## The share of Ge replaced by Si at which HfGe2N4 (R3m) attains a given lattice parameter a

The share of Ge replaced by Si is sought at which HfGe2N4 (R3m) has a lattice parameter a of 5.9404 Å, within 0.0100 Å, using calculations with PBEsol in VASP 6.6.1. No settings other than 0, 25, 50, 75 and 100 % were accessible to the calculations.

The initial run at 50 % yields 5.8871 Å. The value falls short of the target, and the way to go is not yet known. A run at 0 % gives 6.0071 Å.

By a linear estimate from the last two runs, the target lies at about 28 %. The nearest setting, 25 %, yields 5.9430 Å. This is close enough to the target, and three runs suffice.